Among 9 crystals of space group R3m that contain sulfur, one with a minimum direct gap of 0.36 eV is sought. The tolerance is 0.05 eV. Candidates are calculated one after the other with LDA in SIESTA 5.4.2. All structures had first been relaxed with PBEsol.

The mean atomic mass of every candidate is already known. It is listed below.

```
candidate    mean atomic mass (u)
Sn4SeS7                        65
Zn2SeS                         60
Zn2TeS                         73
Zn4CdS5                        53
Zn3BeSeS3                      48
Zn2Pb3Se2S3                   101
Mg3Zn2Se2S3                    46
Mg4Cd3Se3S4                    57
Zn3SeS2                        57
```

Earlier results for crystals of space group R3m that contain sulfur show a trend. Those with a higher mean atomic mass mostly have a smaller minimum direct gap. This guides the choice. The rule applies only to crystals of space group R3m that contain sulfur.

The first candidate is Zn4CdS5. Its minimum direct gap comes out at 1.63 eV. This lies above the target. The search moves to a higher mean atomic mass. The candidate is Zn2TeS (73 u), and it gives 0.39 eV. That is the crystal looked for. No further candidates are needed.